# What pressure gives HfVW2N2 (P4mm) the change in volume per atom we want?

At which pressure does the change in volume per atom of HfVW2N2 (P4mm) reach -1.45 %, give or take 0.10 %? Calculations with PET-OMat-S in UPET 0.3.1 can answer that. Results can be obtained for 2, 4, 6 and 8 GPa and nothing in between.

We start at 8 GPa and get -2.67 %. The opening run sat at one end of the range of settings, and its value was too low. With only one direction left to explore, we move to 6 GPa, which produces -2.04 %. On a straight line through the last two points, the target sits at about 4.1 GPa. The closest setting available is 4 GPa, with a result of -1.38 %. With this result inside the tolerance, the search is complete after three runs.